**Tuning the mean nearest-neighbour distance of Ni2AgSn (Heusler) by biaxial strain in the (111) plane**

For Ni2AgSn (Heusler), the mean nearest-neighbour distance should reach 2.664 Å, give or take 0.004 Å. The setting varied is the biaxial strain in the (111) plane, and each run uses PET-OMat-S in UPET. Runs are available only at the following settings: 0, +0.8, +1.6 and +2.4 %.

A first run at 0 % yields 2.673 Å.

Since the first value, taken at one end of the available settings, was too high, the remaining candidates all lie on a single side. Next comes +1.6 %, and it gives 2.638 Å.

The target sits between what 0 % and +1.6 % give, so the run at +0.8 % comes next and yields 2.654 Å.

Between 0 % and +0.8 % there is no available setting, and neither of them comes within the tolerance of the target. The target, 2.664 Å, still lies between their two results. The closer of the pair is 0 %, at 2.673 Å, and a straight-line estimate places the target at about +0.38 %.

Here is the full list of runs, kept in the order in which they were made.

| strain (%) | mean nearest-neighbour distance (Å) |
|---|---|
| 0 | 2.673 |
| 1.6 | 2.638 |
| 0.8 | 2.654 |